We want to know at which strain along [100] under uniaxial stress the volume per atom of PtRhPb4 (Cmme) comes to 23.78 Å³, allowing a deviation of 0.01 Å³. Calculations with PBE in VASP 6.6.1 give the answer. The runs can only be made at the following settings: -1, 0, +1 and +2 %.

The first run, at 0 %, gives 23.71 Å³.

We know that stretching a crystal usually gives it more volume. With the current value too low, this points to +1 % as the next setting, which gives 23.78 Å³. That is close enough to 23.78 Å³, and no further runs are needed.